## Si3Ge3N8 (Pm): finding the biaxial strain in the (100) plane that gives a chosen minimum direct gap

For Si3Ge3N8 (Pm), the minimum direct gap depends on the biaxial strain in the (100) plane. Runs with PBEsol in Quantum ESPRESSO 7.5 are used to find where it equals 3.372 eV, within 0.009 eV. Calculations can be run only at the settings -0.75, 0, +0.75 and +1.5 %.

The first run, at 0 %, gives 3.323 eV.

This is too low. One run does not show which way to go, so a second run follows at -0.75 %. It gives 3.371 eV. This lies within the tolerance. The search ends here.